## Searching crystals of four elements for a wanted Debye temperature

The task is to find, among 11 crystals of four elements, a crystal whose Debye temperature is 492.2 K within 10.0 K. The calculations use SevenNet-0 in SevenNet 0.13.0. They are done one candidate at a time.

The following table lists the mean nearest-neighbour distance of the candidates. All values come from earlier calculations.

| candidate | structure | mean nearest-neighbour distance (Å) |
|---|---|---|
| Hf2TiWC4 | C2/m | 2.21 |
| Al2Ga5As6P | R3m | 2.46 |
| BaSrRu2O6 | P4/mmm | 2.17 |
| Li2Ga2TeSe3 | C2 | 2.50 |
| PdPtTeSe | Pmm2 | 2.51 |
| ZrHfTiN3 | P3m1 | 2.21 |
| NaLaSn2O6 | P4/mmm | 2.20 |
| LuYSc2O6 | R3 | 2.13 |
| Sc2GaInSe6 | R3 | 2.66 |
| LaSc2BiO6 | P-3m1 | 2.15 |
| Y3Sc2GaN6 | Cm | 2.25 |

We know something from earlier results. In crystals of four elements, the Debye temperature is mostly lower when the mean nearest-neighbour distance is larger. The search uses this. The search begins with BaSrRu2O6, which gives 396.0 K. We are below the target. We pick a crystal with a smaller mean nearest-neighbour distance. That is LuYSc2O6, with 2.13 Å, and it gives 486.7 K. The target was 492.2 K. This crystal meets it, so the search stops here.